Candidates: 12 crystals of four elements. Target minimum direct gap: 2.786 eV, within 0.100 eV. Method: vdW-DF-cx in SIESTA, one candidate at a time. The geometries are rev-vdW-DF2-relaxed.

Each candidate's mean atomic mass is listed below. No calculation is needed for it.

| candidate | structure | mean atomic mass (u) |
|---|---|---|
| VPb3PO8 | R3m | 64.0 |
| GaB3P2N2 | Pmm2 | 24.0 |
| TiPtSe2S2 | Cm | 77.5 |
| GeBi2Sb2Te7 | P-3m1 | 135.6 |
| WMoTe3Se | P3m1 | 123.6 |
| TaPb3PO8 | R3m | 74.0 |
| GeSnSeS | Pm | 75.6 |
| WMoTe2Se2 | P3m1 | 115.5 |
| GeBiSbTe4 | R3m | 130.5 |
| WMo3Te6Se2 | Cm | 116.3 |
| SnBiSbSe4 | R3m | 109.3 |
| NbPb3PO8 | R3m | 67.2 |

Among crystals of four elements, a higher mean atomic mass mostly goes with a smaller minimum direct gap. Earlier results show this. The choice of candidate follows it. The first candidate is VPb3PO8. Its minimum direct gap comes out at 3.161 eV. The result is too high. Next is TaPb3PO8, with a higher mean atomic mass (74.0 u). It gives 2.844 eV. The result matches 2.786 eV. This crystal is the answer.